**A search among crystals of space group R3m that contain selenium for a prescribed formation energy**

For 13 crystals of space group R3m that contain selenium, the formation energy is computed candidate by candidate with PET-OMat-S+D3(BJ) in UPET until one reaches -0.1646 eV/atom within 0.0200 eV/atom. Earlier calculations give the mean nearest-neighbour distance of each candidate:

| candidate | mean nearest-neighbour distance (Å) |
|---|---|
| Al2TeSe | 2.552 |
| MgCdSeS | 2.492 |
| GaIn3Se2S2 | 2.556 |
| ZnCd3SeS3 | 2.436 |
| Al4Se3S | 2.420 |
| Ga2TeSe | 2.517 |
| BiSb3Te3Se3 | 2.947 |
| BiAsTe2Se | 2.919 |
| ScSb3Te3Se3 | 2.877 |
| In2TeSe | 2.757 |
| ScAsTeSe2 | 2.716 |
| In4TeSe2S | 2.683 |
| Al2SeS | 2.384 |

Previous results for crystals of space group R3m that contain selenium establish a tendency for the formation energy to be higher where the mean nearest-neighbour distance is larger. The search makes use of this. The first candidate, MgCdSeS, gives a formation energy of -0.9705 eV/atom. The last value lies below the target. Moving to a larger mean nearest-neighbour distance, BiAsTe2Se (2.919 Å) is calculated, and -0.1640 eV/atom is obtained. With this result, the crystal matching the target of -0.1646 eV/atom is found.